Selecting from crystals with the zinc-blende structure on the basis of longitudinal speed of sound

Here 13 crystals with the zinc-blende structure are searched for a longitudinal speed of sound of 4.63 km/s, within 0.20 km/s, with one candidate at a time calculated by MACE-MPA-0 in MACE 0.3.16. The table below lists the mean atomic mass, already known, for each candidate.

```
candidate,mean atomic mass (u)
ZnSe,72
TiC,30
GaP,50
CdO,64
HgSe,140
ZrC,52
HfN,96
InBi,162
CuCl,49
HgS,116
SrO,52
CuBr,72
CuI,95
```

The choice is guided by earlier results for crystals with the zinc-blende structure: in these, a higher mean atomic mass mostly comes with a lower longitudinal speed of sound.

The first candidate is CdO, and its longitudinal speed of sound comes out as 4.25 km/s. Too low a result calls for a lower mean atomic mass, and SrO, with 52 u, gives 4.59 km/s. Since this is within the tolerance of the target value, this crystal is the one that was looked for, found after two runs.